To find the biaxial strain in the (001) plane at which NaLaTi2O6 (I-42m) has a strain normal to the plane of 1.267 % (within 0.200 %), calculations were run with SevenNet-0 using SevenNet. Within this data set, results can only be looked up at -2.4, -1.2, +1.2 and +2.4 %.

At -1.2 %, the first calculation gives 0.872 %. We know that a crystal that is stretched in a plane usually gets thinner across it. With the value so far too low, the next run is placed at -2.4 %. It gives 1.782 %. No available setting gives a result close enough to 1.267 %. The target lies between the results of two neighbouring settings, -2.4 % and -1.2 %, and neither is within the tolerance. -1.2 % comes closest, with 0.872 %. On a straight line between the two results, the target falls at about -1.7 %.